Finding the strain along [110] under uniaxial stress that gives HfCoNiSi2 (I-4m2) a chosen volume per atom

We want the strain along [110] under uniaxial stress at which HfCoNiSi2 (I-4m2) has a volume per atom of 13.473 Å³, give or take 0.006 Å³, and find it with PET-OMat-S in UPET 0.3.1. The runs are restricted to -1, -0.5, 0, +0.5 and +1 %. No other settings can be used.

Starting at 0 %, the result is 13.439 Å³. As stretching a crystal usually gives it more volume, and the result so far is too low, +0.5 % is tried next. It yields 13.471 Å³. That is close enough to the target of 13.473 Å³, and the search stops after two runs.